The target is an in-plane stress of 0.781 GPa for BeInN (Cmce), with a tolerance of 0.100 GPa. The setting varied is the biaxial strain in the (001) plane. Each run uses PET-MAD-S 1.6 in UPET 0.3.1. Calculations could be carried out at -1, -0.5, +0.5 and +1 % and at no other settings.

The starting point is −0.5 %. It gives −0.584 GPa.

The value obtained so far is too low. Since more stretching needs more tensile stress, the search moves to +0.5 %. This run gives 0.586 GPa.

The last change helped but was not enough. The next setting is +1 %, which gives 1.129 GPa.

The settings +0.5 % and +1 % are neighbours, and their results bracket the target of 0.781 GPa. Both results miss the tolerance. The closest result, 0.586 GPa, comes from +0.5 %. Interpolating linearly between the two gives an estimate of about +0.68 %.

The following table repeats each run from the text above in sequence.

```
strain (%)  in-plane stress (GPa)
−0.5                       −0.584
0.5                         0.586
1                           1.129
```